In this section I look for the pressure that brings the lattice parameter a of Cu2IN (I-4m2) to 3.47 Å, within 0.01 Å, with calculations done in VASP 6.6.1 at the LDA level. Only the settings 0, 2, 4, 6 and 8 GPa were available for the runs.

The search begins at 0 GPa, where the result is 3.54 Å.
It is known that pressure usually shortens the lattice parameters. As the current value was too high, this pointed towards 4 GPa, and that run returned 3.50 Å.
Because the last step was in the right direction but too small, 8 GPa was tried next, further along, and it gives 3.47 Å.
This is close enough to the target of 3.47 Å, so the search ended after three runs.